# Crystals that contain germanium: looking for a suitable maximum zone-centre phonon frequency without LO shift

I looked for one of 11 crystals that contain germanium with a maximum zone-centre phonon frequency without LO shift of 338.3 cm⁻¹ within 30.0 cm⁻¹, calculating the candidates one by one with MACE-MPA-0 in MACE.

Earlier calculations already give us the mean nearest-neighbour distance for every candidate, listed here:

| candidate | structure | mean nearest-neighbour distance (Å) |
|---|---|---|
| ZrTiGe2O6 | Pmm2 | 1.97 |
| Ti2SiGe | P4/mmm | 2.72 |
| Zr2GeO6 | C222 | 1.86 |
| W2Si3Ge | Amm2 | 2.61 |
| Li4Zn2SiGeO8 | Pm | 1.82 |
| Si3Ge3N8 | Cc | 1.77 |
| FeNi4Ir2Ge | P4/mmm | 2.54 |
| Si4Ge2SnC3 | P3m1 | 2.15 |
| Ni2HgGe | Heusler | 2.66 |
| BaHfGe | P4/nmm | 3.02 |
| HgGeH2O4 | Pmc2_1 | 1.44 |

Past results for crystals that contain germanium show the mean nearest-neighbour distance and maximum zone-centre phonon frequency without LO shift moving in opposite directions for the most part, with a larger mean nearest-neighbour distance generally meaning a lower maximum zone-centre phonon frequency without LO shift. That shaped the order of the search.

BaHfGe was calculated first and gave a maximum zone-centre phonon frequency without LO shift of 137.3 cm⁻¹. The value falls short, which calls for a smaller mean nearest-neighbour distance. Ti2SiGe, with 2.72 Å, gave 339.9 cm⁻¹. This crystal fits the target, so no further candidates needed checking.